**A target volume per atom for K2CaC2O6 (R-3m): search over the strain along [1-100] under uniaxial stress**

For K2CaC2O6 (R-3m), a volume per atom of 14.081 Å³ is wanted, within 0.010 Å³. The strain along [1-100] under uniaxial stress that gives it is found from MACE-MPA-0+D3(BJ) calculations in MACE. Runs are possible only at 0, +1.5, +3 and +4.5 %.

At 0 %, a first value of 14.016 Å³ is obtained. The present value is too low. The side to search is set by a known relation: stretching a crystal usually gives it more volume. Accordingly +1.5 % is used. It yields 14.079 Å³. The tolerance is met, so no further runs are needed.